In this example we search 11 crystals that contain silver for one with an elastic constant C12 of 91.39 GPa, within 6.00 GPa. Each candidate's elastic constant C12 is calculated in turn with PET-OMat-S in UPET. Here is the formation energy of each candidate, as found in earlier calculations.

```
candidate           formation energy (eV/atom)
AgRu3 (I4/mmm)                          0.5484
Ag2PtIr3 (P4mm)                         0.0709
GaAgHg2Se4 (I-42m)                     -0.3218
NiAgIr2 (P4/mmm)                        0.4062
LiAgPd2 (Heusler)                      -0.2218
Cd3Cu7Ag2 (P-4m2)                       0.0722
Al2Co2Ag (R-3m)                        -0.0258
Al7Ag (Fm-3m)                           0.0069
SrCoAgAs2 (P4/nmm)                     -0.5492
Ni3Ag4Ir (R3m)                          0.2540
LaCoAgGe2 (I-4m2)                      -0.4148
```

Earlier results for crystals that contain silver show that those with a higher formation energy mostly have a higher elastic constant C12. We use this to guide our choice.

We begin with LaCoAgGe2, which gives an elastic constant C12 of 56.14 GPa. Too low. Following the rule of thumb, we move to a higher formation energy and try LiAgPd2 (-0.2218 eV/atom), which gives 95.28 GPa. That is close enough to the target of 91.39 GPa, so the search ends with this crystal.